Which pressure brings AlBN2 (P-3m1) to the wanted band gap

The question was at which pressure the band gap of AlBN2 (P-3m1) reaches 2.12 eV, within 0.04 eV. I answered it with PBEsol+D3 calculations in GPAW 26.7.0. Before these calculations, I relaxed the structures with PBE+D3(BJ). The setup allows runs at 0, 1.5, 3, 4.5 and 6 GPa, but not at any other setting.

The run at 3 GPa came first, with 1.66 eV. It came out too low. To find out which way to go, I ran 6 GPa as well and got 1.30 eV.

A straight line through the last two runs reaches the target at about -0.8 GPa. The nearest setting available is 0 GPa, which gave 2.10 eV. Since that falls inside the tolerance, no further runs were needed. In total it took three runs.